### Strain along [0001] under uniaxial stress as a control on the minimum direct gap of YAl3O6 (R3)

For YAl3O6 (R3), we search for the strain along [0001] under uniaxial stress that yields a minimum direct gap of 5.053 eV within 0.008 eV, running PBEsol calculations in VASP. We restrict the runs to 0, +0.8, +1.6 and +2.4 %, and no intermediate settings are computed.

Starting at +1.6 %, we find 5.105 eV. This is too high, and a single run does not show which way to go, so a second run follows at 0 %. It gives 4.994 eV. A linear estimate places the target at about +0.85 %. Taking the nearest available setting, +0.8 %, we obtain 5.052 eV. With this result inside the tolerance, the search concludes.